### A target band gap among crystals of space group R3c

We search among 12 crystals of space group R3c for one with a band gap of 1.84 eV within 0.20 eV, computing one candidate at a time with SCAN in VASP. The structures come from a prior relaxation with PBE. The following table gives the known mean atomic mass of each candidate:

```
candidate  mean atomic mass (u)
ScBiO3                       60
MgTiO3                       24
VIrO3                        58
MgSiO3                       20
YScO3                        36
LiNbO3                       30
GaInS3                       56
CdTiO3                       42
TiMnO3                       30
AgSe3N                       72
AlInS3                       48
MgHfO3                       50
```

Among crystals of space group R3c, a higher mean atomic mass has mostly gone together with a smaller band gap in earlier results, and the search makes use of this.

We begin with GaInS3 and find 0.54 eV. The result lies below the target. We move to a lower mean atomic mass and choose AlInS3 (48 u), which yields 1.96 eV. This crystal is the one the search looks for, and the search ends after two runs.